For Al5CoNi2Ru (Pmm2), the pressure is varied until the lattice parameter a is 3.9089 Å within 0.0100 Å. Each run is a SevenNet-0 calculation in SevenNet. Runs are possible only at 0, 4, 8 and 16 GPa.

First run at 0 GPa gives 4.0287 Å.

Current result too high, and pressure usually shortens the lattice parameters, so the search moves to 4 GPa. Result: 3.9825 Å.

A straight line through the last two runs reaches the target at about 10.4 GPa. The nearest available setting is 8 GPa, which gives 3.9460 Å.

Right direction, but too short a step. Going further, to 16 GPa, gives 3.8868 Å.

The target of 3.9089 Å is bracketed by 8 GPa and 16 GPa, adjacent settings whose results both fall outside the tolerance. The nearer one is 16 GPa (3.8868 Å). By straight-line interpolation the target would be reached at about 13.0 GPa.